### Searching among crystals that contain cadmium for a prescribed formation energy

We seek, among 10 crystals that contain cadmium, a crystal with a formation energy of -1.267 eV/atom to within 0.060 eV/atom. Each candidate is calculated in turn with PBE+U, using VASP 6.6.1.

Previous calculations have already established the volume per atom of the candidates, and these values are listed here.

| candidate | volume per atom (Å³) |
|---|---|
| Ca2Cr3CdO9 (P2_1/m) | 11.0 |
| Eu3Y7Cd3Rh (P6_3/mmc) | 30.1 |
| VCd3Fe3O8 (C2/m) | 12.6 |
| Gd2Cd11Au (Pmc2_1) | 23.4 |
| Gd2CdRh2Sn3 (Cmcm) | 23.1 |
| BaCdFe4O8 (Imm2) | 14.5 |
| VCdAgO4 (Pnma) | 14.1 |
| Cd7NiO8 (Cm) | 16.4 |
| Cr4CdSb3O12 (Im-3) | 11.7 |
| Eu2Cd2SiP (Pmmn) | 25.2 |

Previous calculations on crystals that contain cadmium indicate that the formation energy is mostly higher where the volume per atom is larger. This relation, limited to crystals that contain cadmium, is used to choose the next candidate.

The first candidate is Eu2Cd2SiP, whose formation energy comes out as -0.429 eV/atom. Since the result exceeds the target, we turn to a smaller volume per atom and take Cd7NiO8, with 16.4 Å³, which gives -1.304 eV/atom. With this value inside the tolerance, the crystal in question has been found.